The question is which of 11 films that contain strontium has an ionisation energy of 5.8 eV to within 0.2 eV. The ionisation energy is obtained candidate by candidate from PBEsol calculations in Quantum ESPRESSO. Earlier calculations provide the band gap for each of the candidates, which we collect in the table below.

| candidate | crystal structure | film | band gap (eV) |
|---|---|---|---|
| Sr3CrN3(0001) | P6_3/m | 5.2 Å | 0.4 |
| SrGeF6(110) | Fm-3m | 14.9 Å | 4.7 |
| Sr2ZrHfO6(100) | I4/m | 8.6 Å | 3.7 |
| SrMgTi2O6(0001) | – | 9 Å, Sr at the surface | 2.5 |
| SrBrF(100) | P4/nmm | 4.2 Å | 4.8 |
| SrCaPdO3(001) | – | 13 Å, Ca at the surface | 0.5 |
| BaSrTiO4(100) | I4mm | 3.9 Å | 2.9 |
| BaSrPI(11-20) | R3m | 6.9 Å | 0.7 |
| SrCaF4(110) | – | 8 Å, Ca at the surface | 5.7 |
| SrSnS2(110) | – | 8 Å, Sn at the surface | 1.0 |
| BaSr2O3(10-10) | P-3m1 | 6.4 Å | 0.4 |

Within films that contain strontium, those with a larger band gap have in earlier results mostly shown a higher ionisation energy, so the band gap serves as a guide when choosing among the candidates.

1. SrCaF4(110) is calculated first, and its ionisation energy is 6.9 eV.
2. The result is too high, so we pick SrGeF6(110), which has a smaller band gap of 4.7 eV. Its calculation gives 7.9 eV.
3. The result for SrGeF6(110) moved away from the target, against the rule of thumb, so the band gap is not all that counts. The search continues nonetheless. Since the result is above the target, we turn to a crystal with a smaller band gap, namely BaSrTiO4(100) (2.9 eV). It gives 4.1 eV.
4. A linear estimate based on the last two results gives a band gap of about 3.7 eV, and Sr2ZrHfO6(100), with 3.7 eV, is closest among the remaining candidates. Its result is 5.9 eV.

The search is thus finished after four runs, since this crystal is the one we set out to find.